For ScRh (CsCl type), we search for the share of Rh replaced by Ag that gives a density of states near the Fermi level of 0.82 states/eV per atom, with a tolerance of 0.02 states/eV per atom. The calculations use PBEsol in VASP. Calculations are limited to this set: 25, 50, 75 and 100 %.

Starting at 50 %, we obtain 0.71 states/eV per atom. Since the value is too low and one run gives no direction, we try 100 % next, which gives 1.04 states/eV per atom.

Drawing a straight line through the last two results, the target lies near 67 %. The nearest available setting, 75 %, gives 0.82 states/eV per atom. That falls within the tolerance, so the search is finished.